Screening crystals that contain hafnium by their elastic constant C44

Which of 12 crystals that contain hafnium has an elastic constant C44 of 169.89 GPa, within 5.00 GPa? To find out, we calculate the elastic constant C44 with PET-OMat-S in UPET, one candidate at a time.

The table below lists the formation energy for each candidate, taken from earlier calculations.

| candidate | structure | formation energy (eV/atom) |
|---|---|---|
| HfCoCu2Se4 | I-42m | −0.435 |
| Hf2NiRu | P4/mmm | −0.582 |
| Hf2SiC | R-3m | −0.756 |
| HfSi5N8 | I-4 | −1.047 |
| HfZnN2 | I4_1/amd | −0.984 |
| HfTiSnN3 | I4mm | −0.832 |
| HfC | zinc blende | −0.376 |
| ZrHfNbN3 | P3m1 | −1.537 |
| CaHfNi10 | P6/mmm | −0.189 |
| HfMoN2 | P-3m1 | −0.895 |
| ZrHfAlN3 | P3m1 | −1.524 |
| Hf3W3CN5 | P3m1 | −0.796 |

To choose among the candidates, we relied on a trend seen in earlier results for crystals that contain hafnium: a higher formation energy mostly goes with a lower elastic constant C44. The first candidate is Hf2SiC, and its elastic constant C44 comes out as 66.59 GPa. Since we are below the target, we look for a lower formation energy. For ZrHfAlN3 it is −1.524 eV/atom, and the result is 146.49 GPa. This is too low, so we next take a crystal with a lower formation energy: ZrHfNbN3, whose formation energy is −1.537 eV/atom. It gives 172.80 GPa. This is the crystal we were looking for, so the search ends here after three runs.